Selecting among crystals that contain hafnium by their formation energies

The aim is to find, among 10 crystals that contain hafnium, one with a formation energy of −1.91 eV/atom to within 0.10 eV/atom. I compute the formation energy for one candidate at a time using PBE in SIESTA 5.4.2. I use the known mean atomic mass of the candidates, given below, to guide the search.

| candidate | structure | mean atomic mass (u) |
|---|---|---|
| HfMoS4 | P-4m2 | 67.11 |
| Hf4ZnAl4Ga2Ag | P-1 | 94.55 |
| HfTi | R-3m | 113.18 |
| HfTaNi6 | P-6m2 | 88.95 |
| Hf2Pb2P3Cl3 | P-6m2 | 97.07 |
| HfTaSi4 | F222 | 78.63 |
| HfNbIr2O8 | C2/m | 65.32 |
| Hf2TiN3 | Immm | 74.48 |
| HfTiNbVO8 | Cm | 41.52 |
| Sr2ZrHfO6 | Amm2 | 54.09 |

Since earlier results for crystals that contain hafnium mostly pair a higher mean atomic mass with a higher formation energy, I use the mean atomic mass to pick which candidate to try.

A first calculation for HfTiNbVO8 yields −2.89 eV/atom. With the result below the target, I move to Sr2ZrHfO6, whose mean atomic mass of 54.09 u is higher. The calculation gives −3.48 eV/atom. Against expectation, Sr2ZrHfO6 moves the result away from the target. The mean atomic mass clearly does not tell the whole story. Since the value is too low, the next candidate should have a higher mean atomic mass. I take HfTaNi6 (88.95 u), which yields −0.43 eV/atom. Following a straight line through the last two results, the target should lie near a mean atomic mass of 72.03 u. The closest remaining candidate, Hf2TiN3 at 74.48 u, gives −1.91 eV/atom. The value agrees with −1.91 eV/atom within the tolerance, so this crystal is the answer to the search.